The question for TiSiC2 (P3m1) is which biaxial strain in the (0001) plane gives a minimum direct gap of 1.08 eV within 0.01 eV. Runs with PBE in GPAW settle it. The setting can take the values -2.4, -1.2, 0, +1.2 and +2.4 %, and runs at intermediate settings are not possible.

The first run, at −2.4 %, gives 0.86 eV.
Run one was made at the edge of the available settings. Its value was too low, which leaves settings on one side only. Setting 0 % comes next and gives 1.08 eV.
This is within the tolerance, so the search stops here.